We sought the crystal among 9 films with (010) faces whose net spin moment per atom is 2.2 μB, within 0.1 μB. The net spin moment per atom was calculated for one candidate at a time with AM05 in SIESTA 5.4.2. Before these calculations, the structures were relaxed with PBEsol, which is a different method. The table below lists the density of states near the Fermi level of each candidate, taken from earlier calculations.

| candidate | crystal structure | film | DOS within 0.2 eV of the Fermi level (states/eV per atom) |
|---|---|---|---|
| TiVO4(010) | Cmmm | 13.0 Å | 0.39 |
| Fe3CoNiPd(010) | Amm2 | 3.6 Å | 1.11 |
| Fe2Co(010) | Fmmm | 4.0 Å | 0.86 |
| Zr2VCN2(010) | Imm2 | 6.7 Å | 0.34 |
| Mn2AsP(010) | Pmc2_1 | 5.9 Å | 0.85 |
| Fe5Ni(010) | Cmmm | 7.8 Å | 1.07 |
| HfTaCrN3(010) | Imm2 | 8.7 Å | 0.29 |
| CoNi2Si3(010) | – | 10 Å, Co at the surface | 0.42 |
| FeCo(010) | P2_1/m | 9.9 Å | 1.00 |

Among films with (010) faces, a higher density of states near the Fermi level mostly goes with a larger net spin moment per atom, according to earlier results. We use this to guide the search. The first candidate was Zr2VCN2(010), with a net spin moment per atom of 0.0 μB. To raise the result, the next candidate needed a higher density of states near the Fermi level. Fe5Ni(010), with 1.07 states/eV per atom, gave 2.2 μB. It is therefore the crystal that was looked for. The search required two runs.